Consider 13 crystals that contain molybdenum. Using r2SCAN in VASP, we calculate the Fermi velocity candidate by candidate until one reaches 7.009 ×10⁵ m/s within 0.200 ×10⁵ m/s. We start from structures that had already been relaxed with PBEsol.

We begin with the mean atomic mass, already known for each candidate and collected in the table.

```
candidate	mean atomic mass (u)
IrMo3 (Pmm2)	120.02
TaMo2 (I4/mmm)	124.28
HfMoN2 (P-3m1)	75.61
Co2IrMo (P4/mmm)	101.51
AlRhMo (Pmmm)	75.28
NbMoN2 (P-6m2)	54.22
CrMoN2 (R-3m)	43.99
NbW2Mo (Cmm2)	139.13
Ta2Mo (Fmmm)	152.62
TiMoN2 (P4/mmm)	42.96
Ta2WMo (Immm)	160.42
VMoN2 (P3m1)	43.73
Nb2WMo (Cmmm)	116.40
```

For crystals that contain molybdenum, earlier results indicate that mean atomic mass and Fermi velocity mostly rise together: those with a higher mean atomic mass tend to have a higher Fermi velocity. We let this steer the search.

For TaMo2, our first candidate, the result is 8.487 ×10⁵ m/s. We are above the target and therefore move to a lower mean atomic mass. For Co2IrMo, at 101.51 u, we find 3.331 ×10⁵ m/s. A linear estimate from the last two points places the target at a mean atomic mass of roughly 117.75 u. We therefore take Nb2WMo (116.40 u), the nearest of those left, and obtain 7.042 ×10⁵ m/s. With this result the search ends, since the crystal matches the target of 7.009 ×10⁵ m/s.